### Adjusting biaxial strain in the (001) plane to reach a target volume per atom in AlCo2CuO4 (C2/m)

At which biaxial strain in the (001) plane does AlCo2CuO4 (C2/m) have a volume per atom of 9.860 Å³, to within 0.020 Å³? Calculations with PET-OMAD-S in UPET 0.3.1 are used to answer this. At present, the calculations can be carried out at -1.5, -0.75, 0, +0.75 and +1.5 % only.

The search begins at 0 %, which gives 9.787 Å³. Our value at this stage is too low, and stretching a crystal usually gives it more volume. The next setting is therefore +0.75 %, with a result of 9.863 Å³. The search is complete after two runs, since the value meets the tolerance. For exactly 9.860 Å³, the interpolated setting is about +0.720 %.